**Finding a target minimum direct gap among crystals with the zinc-blende structure**

Using PW91 in SIESTA 5.4.2, I compute the minimum direct gap of one candidate after another among 8 crystals with the zinc-blende structure until one is at 3.35 eV to within 0.10 eV. For each candidate I already have the mean atomic mass:

| candidate | mean atomic mass (u) |
|---|---|
| TiGe | 60.25 |
| CdS | 72.23 |
| MgO | 20.15 |
| CdSe | 95.69 |
| SiC | 20.05 |
| ZnS | 48.72 |
| SiSn | 73.40 |
| ZnO | 40.69 |

From what I have seen before for crystals with the zinc-blende structure, the minimum direct gap tends to fall as the mean atomic mass rises. I pick candidates on that basis.

I started with CdSe and got 0.58 eV. To bring the value up I chose ZnS, whose mean atomic mass of 48.72 u is lower. Its result is 2.16 eV. That is too low, so next is a crystal with a lower mean atomic mass: MgO, at 20.15 u. It gives 3.38 eV. Good enough: this crystal meets the target, and it took three runs.